Which of 11 crystals of three elements has a density of 5.6 g/cm³, within 0.1 g/cm³? We calculate the density with PBEsol in GPAW, one candidate at a time. Each candidate comes with a known mean atomic mass, listed here:

\begin{tabular}{lrr}
\hline
candidate & structure & mean atomic mass (u) \\
\hline
AlCoAg2 & P3m1 & 75.41 \\
La2AlAs3 & P-6m2 & 88.26 \\
TaWSi2 & P4/mmm & 105.24 \\
In2PF & P4/nmm & 69.90 \\
ZrTiGe2 & Pmmn & 71.09 \\
Cs2CrCl4 & I4/mmm & 65.66 \\
SiPbBi2 & P3m1 & 163.31 \\
Ga3BAs4 & P-43m & 64.96 \\
Cd8Se5S3 & P2/m & 86.89 \\
CdCuGe & Ima2 & 82.86 \\
RuTeSe & P2\_13 & 102.55 \\
\hline
\end{tabular}

Earlier results for crystals of three elements show that those with a higher mean atomic mass mostly have a higher density. We use this to guide the choice. We begin with ZrTiGe2 and get 6.9 g/cm³. We are above the target. So we look for a lower mean atomic mass. Ga3BAs4, at 64.96 u, gives 5.3 g/cm³. A linear estimate through the last two points gives a mean atomic mass of about 66.11 u. Among the remaining crystals, Cs2CrCl4 is nearest (65.66 u). We get 3.7 g/cm³. Cs2CrCl4 moved us away from the target. The mean atomic mass alone does not decide the result. The search continues. We are below the target. So we look for a higher mean atomic mass. In2PF, at 69.90 u, gives 5.6 g/cm³. It meets the target within the tolerance. We have found our crystal.